# BiSBr (Pnma): finding the biaxial strain in the (010) plane for a given density

Question: at which biaxial strain in the (010) plane does the density of BiSBr (Pnma) reach 6.69 g/cm³, within 0.02 g/cm³? Calculations with PBE+D3(BJ) in GPAW 26.7.0 answer it. Only the following settings are available: -2, -1, 0, +1 and +2 %.

First run: 0 %, giving 6.64 g/cm³. Because stretching a crystal usually lowers its density and the current value is too low, the next setting to try is -2 %. This yields 6.82 g/cm³. From the last two runs, a straight line puts the target at about -0.6 %. At -1 % the value is 6.73 g/cm³. The search ends without a match. The target 6.69 g/cm³ falls between the results for -1 % and 0 %, two neighbouring settings. Neither lies within the tolerance. -1 % comes closest, at 6.73 g/cm³. Linear interpolation puts the target near -0.6 %.